Question: which thickness of a film with (110) faces brings the ionisation energy of BaS (rock salt) to 4.287 eV, within 0.020 eV? Method: HSE06 in VASP. The crystal structures had been relaxed with PBEsol before these calculations. Runs are available only at 6.7, 11.2, 15.7 and 20.2 Å.

The first run, at 6.7 Å, gives 3.990 eV. The first run sat at the edge of the available settings. It came out too low. Settings on only one side are left to try. The run with 15.7 Å gives 4.375 eV. The target is bracketed by 6.7 Å and 15.7 Å. A run at 11.2 Å, inside that range, gives 4.275 eV. The search ends here, after three runs. The result is within the tolerance.